### Tuning the lattice parameter c of Na2PdC2 (P-3m1) by pressure

At which pressure does the lattice parameter c of Na2PdC2 (P-3m1) come to 5.290 Å, within 0.002 Å? Calculations with SevenNet-0, run in SevenNet 0.13.0, are used to settle this. The available settings are 0, 2.5, 5 and 10 GPa, and runs at any other setting are not possible.

At 0 GPa, the starting point, the result is 5.300 Å. The value obtained so far is too high. Because pressure usually shortens the lattice parameters, the search moves to 2.5 GPa, which gives 5.290 Å. Since the result falls inside the tolerance, the search is complete after two runs.